Among 11 crystals of space group Pc, one with a band gap of 1.680 eV, within 0.100 eV, is to be found. Candidates are calculated one by one with PBE in VASP 6.6.1.

We already know the mean atomic mass of all candidates:

| candidate | mean atomic mass (u) |
|---|---|
| ScAlGa2As4 | 63.9 |
| Na2ZnSiO4 | 25.4 |
| ZrNbO4 | 41.4 |
| HfNbO4 | 55.9 |
| TaSbP4O10 | 36.7 |
| ZrWN2O2 | 55.8 |
| ZrWSe4 | 98.5 |
| HfSnS4 | 70.9 |
| HfVO4 | 48.9 |
| Ru2SnSeS2 | 77.3 |
| SiGeO4 | 27.5 |

We can be guided by a trend seen before in crystals of space group Pc: those with a higher mean atomic mass mostly have a smaller band gap.

A calculation for ScAlGa2As4 comes first and yields 0.689 eV.

Since the value is too low, we look for a lower mean atomic mass. HfVO4, at 48.9 u, gives 0.000 eV.

Here the guide fails, since HfVO4 moved away from the target. The mean atomic mass is only part of the story, so we keep searching. Since the value is too low, we look for a lower mean atomic mass. Na2ZnSiO4, at 25.4 u, gives 3.172 eV.

A straight line through the last two results puts the target at a mean atomic mass of about 36.5 u. Of the remaining crystals, TaSbP4O10 comes nearest (36.7 u), and it gives 1.645 eV.

We have found the crystal we were looking for, which ends the search.